**Maximum zone-centre phonon frequency without LO shift as a criterion for choosing among crystals that contain cadmium**

The aim is to identify, among 11 crystals that contain cadmium, a crystal with a maximum zone-centre phonon frequency without LO shift within 20 cm⁻¹ of 194 cm⁻¹. The maximum zone-centre phonon frequency without LO shift is obtained with MACE-MPA-0 in MACE 0.3.16 for a single candidate at a time. Previous calculations have established the bulk modulus of all candidates. The values are collected in the table that follows.

```json
[
  {"candidate": "CdPb2Se2S", "structure": "Immm", "bulk modulus (GPa)": 47},
  {"candidate": "ZnCd2S3", "structure": "P3m1", "bulk modulus (GPa)": 54},
  {"candidate": "La2CdS4", "structure": "spinel", "bulk modulus (GPa)": 52},
  {"candidate": "Cd8TeSe3S4", "structure": "P3m1", "bulk modulus (GPa)": 43},
  {"candidate": "Mg3Cd4O7", "structure": "R3m", "bulk modulus (GPa)": 91},
  {"candidate": "CsCdCl3", "structure": "cubic perovskite", "bulk modulus (GPa)": 26},
  {"candidate": "TiCdCo6C2", "structure": "P4/mmm", "bulk modulus (GPa)": 206},
  {"candidate": "YNbCd2O6", "structure": "Cc", "bulk modulus (GPa)": 64},
  {"candidate": "Nb2Cd3P4", "structure": "P-43m", "bulk modulus (GPa)": 83},
  {"candidate": "AlCdS2Cl", "structure": "P2/m", "bulk modulus (GPa)": 40},
  {"candidate": "Ca8ZnCdO10", "structure": "R-3m", "bulk modulus (GPa)": 111}
]
```

Among crystals that contain cadmium, a higher bulk modulus has generally gone together with a higher maximum zone-centre phonon frequency without LO shift in earlier results, and the search makes use of this. The first calculation concerns Ca8ZnCdO10, and the result is 517 cm⁻¹. This is too high, so a crystal with a lower bulk modulus is taken next: CsCdCl3, whose bulk modulus is 26 GPa. It gives 198 cm⁻¹. Since this result is within the tolerance, the crystal in question is the one looked for.